The question addressed was at what biaxial strain in the (0001) plane the mean nearest-neighbour distance of HfV2SiC2 (P3m1) would be 2.181 Å, with a tolerance of 0.001 Å. It was answered by a series of PET-OMat-S calculations in UPET. The calculations were restricted to -3.6, -2.4, -1.2 and 0 %, and no other settings were available.

The first run, at 0 %, gave 2.190 Å. The current value was too high, and because stretching a crystal usually moves its atoms apart, the search turned to the side this implied. At -1.2 % the result was 2.180 Å.

This value satisfied the tolerance set for the target, and the search finished after two runs in total. Interpolating between the runs, the setting for precisely 2.181 Å was estimated at about -1.08 %.